We want to know at which biaxial strain in the (001) plane the mean nearest-neighbour distance of Si4GeSn (Imm2) comes to 2.4586 Å, allowing 0.0006 Å either way. GFN1-xTB calculations in tblite will tell us. Keep in mind that runs exist for 0, +0.5, +1 and +1.5 % only.

Starting at 0 %, we obtain 2.4550 Å. The current value is too low. We know that stretching a crystal usually moves its atoms apart. That points to +0.5 % as the next setting, and it gives 2.4590 Å. This lies within the tolerance of the target, so no further runs are needed.